The volume per atom of Ge (P6_3/mmc) as a function of biaxial strain in the (0001) plane

The question here: at what biaxial strain in the (0001) plane does the volume per atom of Ge (P6_3/mmc) reach 22.793 Å³, within 0.060 Å³? We answer it with PBE calculations in GPAW. Calculations can be done at -3, -2, -1 and 0 % and at no other settings.

At 0 %, the first result is 23.956 Å³. So far the result is too high. We know that stretching a crystal usually gives it more volume. That points us to −1 %, and this run gives 23.544 Å³. From a linear estimate, the target should lie near −2.8 %. The closest setting available is −3 %, giving 22.755 Å³. This is within the tolerance, and no further runs are needed.